The search looks among 9 crystals of space group I-42m for one with a formation energy of −1.76 eV/atom, to within 0.10 eV/atom. Candidates are calculated one after the other with PBE in the unnamed plane-wave code.

Earlier calculations give the volume per atom of each candidate, as listed below.

| candidate | volume per atom (Å³) |
|---|---|
| SrCaTi2O6 | 11.81 |
| SrSn2PbO6 | 13.84 |
| Hf3TiO8 | 11.18 |
| SrNb2PbO6 | 13.47 |
| YTiAl2O6 | 9.81 |
| In4Sb3As | 27.10 |
| TiTa2SnO8 | 11.91 |
| HfSn3O8 | 11.79 |
| GaCd2CuS4 | 22.41 |

Earlier results for crystals of space group I-42m show that those with a larger volume per atom mostly have a higher formation energy. This guides the choice of the next candidate. First, YTiAl2O6 is calculated. Its formation energy is −2.91 eV/atom. Too low, so SrNb2PbO6 is tried next, with a larger volume per atom of 13.47 Å³. Its result is −2.40 eV/atom. To bring the value up, a crystal with a larger volume per atom is chosen: GaCd2CuS4, at 22.41 Å³. It gives −0.60 eV/atom. That is too high, so a crystal with a smaller volume per atom comes next: SrSn2PbO6, whose volume per atom is 13.84 Å³. It gives −1.77 eV/atom. Since the value is within the tolerance, this crystal is the answer, and no further crystals need to be checked.